**Data for Al4P2TeSe (Fmm2): lattice parameter b against pressure**

Calculations with PBEsol in VASP were used to determine the pressure at which the lattice parameter b of Al4P2TeSe (Fmm2) reaches 9.2822 Å, within 0.0300 Å. No settings other than 0, 1.5, 3 and 6 GPa were considered in the calculations.

A first run is made at 0 GPa. It gives 9.5225 Å.

The next run used 1.5 GPa, which gave 9.4214 Å. This setting was chosen on the side indicated by physics, since pressure usually shortens the lattice parameters and the preceding value was too high.

By a linear estimate from the last two runs, the target lies at about 3.6 GPa. The run is made at the nearest available setting, 3 GPa, and gives 9.3382 Å.

The direction of the last step was correct, but the step was too small. A run at 6 GPa, further in the same direction, gives 9.1823 Å.

The closest result, 9.3382 Å, was obtained with 3 GPa, but it lies outside the tolerance, as does the result for the other neighbouring setting. Of the two settings, 3 GPa and 6 GPa, neither reaches 9.2822 Å, which lies between their results. Linear interpolation gives about 4.1 GPa.